The target is a formation energy of -3.1101 eV/atom, within 0.1000 eV/atom. There are 13 crystals that contain niobium to choose from. Each is calculated in turn with MACE-MPA-0 in MACE. We start from known values of the mean nearest-neighbour distance. Earlier calculations give them for all candidates, as listed below.

| candidate | structure | mean nearest-neighbour distance (Å) |
|---|---|---|
| TaNbN2 | Pm | 2.068 |
| CsKNb2O6 | P4/mmm | 2.227 |
| Ta2NbAlCN3 | Pmm2 | 2.127 |
| K2TaNbO6 | Amm2 | 2.125 |
| ZrNbVN3 | Imm2 | 2.154 |
| Nb5Mo3 | P4/mmm | 2.784 |
| Ba3SrTaNbO9 | P3m1 | 2.191 |
| TaNbS5 | P2/m | 2.317 |
| NbNi4 | I4/m | 2.524 |
| LaScNb2O8 | I-4 | 1.977 |
| ZrNbCrN3 | Imm2 | 2.143 |
| HfNbNi6 | P-6m2 | 2.531 |
| TaNbSe5 | P2/m | 2.465 |

Among crystals that contain niobium, a larger mean nearest-neighbour distance mostly goes with a higher formation energy. This follows from earlier results and guides the search.

1. We start with CsKNb2O6, which gives -2.4581 eV/atom.
2. Since the value is too high, we move to a smaller mean nearest-neighbour distance. The candidate is TaNbN2 (2.068 Å), which gives -1.0027 eV/atom.
3. The result for TaNbN2 went the wrong way. The mean nearest-neighbour distance is clearly not the only factor. The search goes on. Since the value is too high, we move to a smaller mean nearest-neighbour distance. The candidate is LaScNb2O8 (1.977 Å), which gives -3.1572 eV/atom.

This matches the target of -3.1101 eV/atom. The search stops with this crystal.